The 11 candidates are crystals that contain phosphorus, and the aim is a mean nearest-neighbour distance of 2.4780 Å within 0.0200 Å. Calculations use MACE-MPA-0 in MACE, one candidate per run. Each candidate's mean atomic mass is known from the start. The values are as follows.

<table>
<tr><th>candidate</th><th>structure</th><th>mean atomic mass (u)</th></tr>
<tr><td>AlGaSbP</td><td>Pmm2</td><td>62.36</td></tr>
<tr><td>Mn2Cd2AsPI2</td><td>P3m1</td><td>86.80</td></tr>
<tr><td>GaIn3P4</td><td>Amm2</td><td>67.26</td></tr>
<tr><td>AlGa2P3</td><td>P3m1</td><td>43.23</td></tr>
<tr><td>CoNiMo2P2</td><td>P-62m</td><td>61.91</td></tr>
<tr><td>Al3GaP4</td><td>P-43m</td><td>34.32</td></tr>
<tr><td>MnAuP</td><td>P-62m</td><td>94.29</td></tr>
<tr><td>Ga4AsPN2</td><td>P3m1</td><td>51.60</td></tr>
<tr><td>Al3In3Sb4P2</td><td>P3m1</td><td>81.20</td></tr>
<tr><td>Ga2In2SbAs2P</td><td>Pmm2</td><td>83.96</td></tr>
<tr><td>AlGa5P4N2</td><td>Cm</td><td>43.96</td></tr>
</table>

Among crystals that contain phosphorus, a higher mean atomic mass has mostly gone with a larger mean nearest-neighbour distance in earlier results. The choice is guided by this. For Mn2Cd2AsPI2, taken first, the mean nearest-neighbour distance is 2.7409 Å. The result is too high, so a crystal with a lower mean atomic mass is taken next: CoNiMo2P2, with 61.91 u. It gives 2.2875 Å. A straight line through the last two points meets the target at a mean atomic mass of about 72.37 u. GaIn3P4 is taken as nearest, at 67.26 u, and gives 2.4941 Å. The target of 2.4780 Å is met by this crystal. The search is complete after three runs.